Locating a target band gap among films that contain iodine

A band gap of 2.050 eV, to within 0.200 eV, is the aim of a search among 13 films that contain iodine. Candidates are calculated one at a time with r2SCAN in VASP.

For each candidate, the mean nearest-neighbour distance from earlier calculations is shown in the table.

```
candidate        crystal structure    film  mean nearest-neighbour distance (Å)
KMgNiIO6(11-20)               P312  10.4 Å                                1.953
TlI(110)                 CsCl type  11.9 Å                                3.525
Cs2TeI6(111)                 Fm-3m  13.4 Å                                3.208
Cd2PI(11-20)                  P3m1   8.7 Å                                2.579
RbKIBr(110)                 P4/mmm  10.4 Å                                3.463
Cs2PdI6(100)                I4/mmm  17.7 Å                                2.980
AuTeI(001)                  P2_1/c  14.3 Å                                2.647
Cu2HgI4(101)                 I-42m  10.8 Å                                2.579
Cs2SnI6(111)                 Fm-3m  13.3 Å                                3.149
InI(001)                      Cmcm   9.3 Å                                3.178
La3SiI5(100)                   P-1   7.8 Å                                2.974
CsI(001)                 rock salt  15.6 Å                                3.867
Cd2P3I(001)                   C2/c   3.7 Å                                2.432
```

Among films that contain iodine, a larger band gap is mostly seen where the mean nearest-neighbour distance is larger, according to earlier results. This guides the selection.

A band gap of 4.498 eV is obtained for the first candidate, CsI(001). As the value is too high, La3SiI5(100) is calculated next, its mean nearest-neighbour distance being smaller at 2.974 Å. The result is 0.000 eV. Linear estimation from the last two results gives a mean nearest-neighbour distance of about 3.381 Å. The nearest remaining candidate, RbKIBr(110) (3.463 Å), is calculated and gives 4.746 eV. The last two results, joined by a straight line, suggest a mean nearest-neighbour distance of about 3.185 Å. Among those left, InI(001) (3.178 Å) is closest, and it gives 2.077 eV. With this result, the search is concluded. This crystal meets the target.